# Looking for a crystal with a chosen minimum direct gap among crystals that contain sulfur

Among 14 crystals that contain sulfur, I searched for the one whose minimum direct gap is 2.399 eV, with a tolerance of 0.100 eV. I calculated the minimum direct gap for each candidate in turn using G0W0@PBE in VASP. The crystal structures used here had already been relaxed with PBEsol.

Since the mean atomic mass was already available for all candidates, I collected it in this table.

| candidate | mean atomic mass (u) |
|---|---|
| HfTiS4 (P-4m2) | 59.10 |
| CdSiCS (P3m1) | 46.14 |
| CaPbS2 (R-3m) | 77.85 |
| HfSnSe2S2 (C2) | 86.54 |
| MgCdSeS (Pmm2) | 61.94 |
| Ga2SeS (Pmn2_1) | 62.62 |
| SrMgS2 (R-3m) | 44.01 |
| Tl3SbS3 (R3m) | 118.73 |
| NaHS (P2_1/m) | 18.69 |
| HfTiPb2S6 (Amm2) | 83.31 |
| NaGaS2 (I4/mcm) | 39.21 |
| CuCSN (R3m) | 30.41 |
| ZrHfS4 (I-4m2) | 66.33 |
| NbCu3S4 (P-43m) | 51.47 |

I chose the next candidate based on earlier results for crystals that contain sulfur, where a higher mean atomic mass usually comes with a smaller minimum direct gap.

I started with NaGaS2, which gave 4.185 eV. The value was too high. I therefore picked CaPbS2, with a higher mean atomic mass of 77.85 u, and got 2.451 eV. So this is the crystal I was searching for, and I stopped at this point.